Setting biaxial strain in the (0001) plane so that TaNi6W (P-6m2) has the wanted density

Which biaxial strain in the (0001) plane gives TaNi6W (P-6m2) a density of 12.464 g/cm³, within 0.020 g/cm³? Each run is a PET-OMat-S calculation in UPET. Runs are limited to -2.4, -1.6, -0.8 and 0 %.

Starting at 0 %, the result is 12.330 g/cm³.

So far the result is too low. Because stretching a crystal usually lowers its density, the search moves to -0.8 %. The result there is 12.456 g/cm³.

That is near enough to 12.464 g/cm³, so the search ends after two runs.